## Search over biaxial strain in the (0001) plane for a target band gap in MgCl2 (CdI2 type)

Below, the biaxial strain in the (0001) plane is varied for MgCl2 (CdI2 type) until its band gap lies within 0.01 eV of 6.42 eV. The calculations were done in GPAW with r2SCAN+D3(BJ). Results can be looked up for the settings 0, +0.5, +1 and +1.5 %, but not for any intermediate setting.

Starting at +1.5 %, we obtain 6.19 eV. The first run was made at an extreme setting, and the result was below the target. Only one side of the range is left to try. With +0.5 % the value is 6.34 eV. A linear estimate from the last two runs puts the target near -0.03 %. We use the closest available setting, 0 %, and get 6.42 eV. The result lies within the tolerance, and no further runs are needed.